# Screening films that contain antimony for a target ionisation energy

Goal: an ionisation energy of 5.8 eV, within 0.1 eV, among 10 films that contain antimony. Method HSE06@PBE, program GPAW 26.7.0, one crystal per run. Geometry from a prior relaxation with PBEsol.

Earlier calculations give the following band gap for the candidates.

| candidate | crystal structure | film | band gap (eV) |
|---|---|---|---|
| Al2GaSbP2(010) | – | 12 Å, Sb at the surface | 0.672 |
| B10Sb2P3N5(11-20) | – | 7 Å, Sb at the surface | 1.229 |
| InSb(110) | – | 9 Å, Sb at the surface | 1.223 |
| Al6SbAs3P2(10-10) | P31m | 6.0 Å | 1.516 |
| NaSbTeSe(11-20) | R3m | 10.6 Å | 1.238 |
| Ga5SbAs4(010) | Cm | 6.1 Å | 0.705 |
| Bi3SbTe3S3(010) | Cm | 4.2 Å | 2.403 |
| K3Sb(110) | Fm-3m | 5.9 Å | 0.581 |
| CaSb2O6(11-20) | P-31m | 7.9 Å | 3.433 |
| Al2GaSb3(100) | Imm2 | 8.7 Å | 1.214 |

Guide for the search: in earlier results for films that contain antimony, ionisation energy mostly rises with band gap, a larger band gap going with a higher ionisation energy.

Run 1, Ga5SbAs4(010): ionisation energy 5.2 eV. To bring the result up, InSb(110) is calculated next, with a larger band gap of 1.223 eV. It gives 4.8 eV. Against the heuristic: InSb(110) is further from the target. Band gap is not all that counts. Continuing. To bring the result up, Al6SbAs3P2(10-10) is calculated next, with a larger band gap of 1.516 eV. It gives 5.8 eV. That meets the target of 5.8 eV, so this crystal is the one looked for. Stopped after three runs.